## Finding the biaxial strain in the (0001) plane at which InBSbP (R3m) reaches a target elastic constant C12

To find the biaxial strain in the (0001) plane that gives InBSbP (R3m) an elastic constant C12 of 28.0 GPa (within 1.0 GPa), I ran a series of PBEsol calculations in Quantum ESPRESSO. Of all the settings one might want, only -1.5, 0, +1.5 and +3 % can actually be computed.

A first run at 0 % comes out at 41.0 GPa. This is too high. One run does not show which direction to move in, so the second run is at +3 %, giving 27.9 GPa. This result is close enough to 28.0 GPa, and the search ends after two runs.